We ask which of 9 crystals of four elements has an effective electron mass of 0.30 mₑ, within 0.02 mₑ, and calculate the effective electron mass one candidate at a time with WC in SIESTA 5.4.2. The structures come from a prior relaxation with PBEsol. The following table collects the minimum direct gap of the candidates, taken from earlier calculations.

| candidate | structure | minimum direct gap (eV) |
|---|---|---|
| SrHf2PbO6 | Pmm2 | 3.63 |
| LaAl2BiO6 | I-42m | 2.59 |
| BaLa2HfO6 | P2_1/c | 3.75 |
| Al2Ga2SbAs3 | Fmm2 | 0.75 |
| Mg4Pb4SeS7 | Cm | 1.69 |
| Rb4PdPtC4 | P-3m1 | 1.40 |
| LuScSi2O7 | C2 | 4.82 |
| BaSrZr2O6 | Amm2 | 3.47 |
| AlGa2As2P | C2 | 1.34 |

The search draws on earlier results for crystals of four elements, in which the effective electron mass is mostly larger where the minimum direct gap is larger.

The first candidate is SrHf2PbO6, and its effective electron mass comes out as 0.67 mₑ.

Since the value lies above the target, we choose a smaller minimum direct gap and calculate LaAl2BiO6 (2.59 eV), which gives 0.30 mₑ.

With this result the search finds its crystal and stops after two runs.